Finding a crystal among crystals of space group P6/mmm that has the wanted volume per atom

The aim is to find, among 11 crystals of space group P6/mmm, one with a volume per atom of 13.42 Å³, within 0.50 Å³. We calculate the volume per atom for one candidate at a time with PET-OMat-S in UPET 0.3.1.

The mean atomic mass is already known for every candidate and is listed below.

| candidate | mean atomic mass (u) |
|---|---|
| LaGa3Pd2 | 93 |
| YCo3B2 | 48 |
| Zn2Bi | 113 |
| TaB2 | 68 |
| TiTaB4 | 45 |
| RhSn | 111 |
| Ga2AuBi3 | 161 |
| CoSn | 89 |
| IrSn | 155 |
| LaH2F | 40 |
| LaYCo6Sn4 | 88 |

Earlier results for crystals of space group P6/mmm show that those with a higher mean atomic mass mostly have a larger volume per atom. This helps decide which candidate to try next. The search begins with TiTaB4, at 8.88 Å³. That is too low, so next comes a crystal with a higher mean atomic mass: LaYCo6Sn4, at 88 u. It gives 17.86 Å³. The last two results, joined by a straight line, point to a mean atomic mass near 67 u. Of the remaining crystals, TaB2 fits best (68 u). Its result is 9.22 Å³. We stopped here without finding a suitable crystal. Judging by the data collected and the rule that guided the choices, a mean atomic mass from 68 u to 88 u is what's needed. None of the candidates not yet computed sits in that window. The best we got was 9.22 Å³, for TaB2.